Target: a density of 6.482 g/cm³ for KLaRu2O6 (P4/mmm), within 0.020 g/cm³. The setting varied is biaxial strain in the (001) plane, and each run uses PET-OMat-S in UPET. The choice of setting is confined to -3, -1.5, 0, +1.5 and +3 %.

The search starts at 0 %, which gives 6.359 g/cm³. Because stretching a crystal usually lowers its density, a value that is too low points towards -3 %. That setting yields 6.585 g/cm³. A straight line through the last two runs reaches the target at about -1.6 %. The nearest available setting is -1.5 %, which gives 6.468 g/cm³. This is within the tolerance, so the search ends.